Finding the biaxial strain in the (001) plane that gives YZr2Al3Ni3 (Imm2) a set density

Using PBE in VASP, we searched for the biaxial strain in the (001) plane giving a density of 5.946 g/cm³ for YZr2Al3Ni3 (Imm2), to within 0.020 g/cm³. Only the settings -2.4, -1.2, 0, +1.2 and +2.4 % were accessible to the calculations.

The first run, at 0 %, gave 5.823 g/cm³. The value was too low. Since stretching a crystal usually lowers its density, the next run used -2.4 %, which gave 5.982 g/cm³.

The results at -2.4 % and 0 % bracketed the target. A run at -1.2 %, between the two, gave 5.902 g/cm³. No setting met the tolerance. The target of 5.946 g/cm³ lay between the results for -2.4 % and -1.2 %, which are neighbouring settings, but neither was close enough. The closest was -2.4 %, at 5.982 g/cm³, and a straight line between the two results reached the target at about -1.9 %.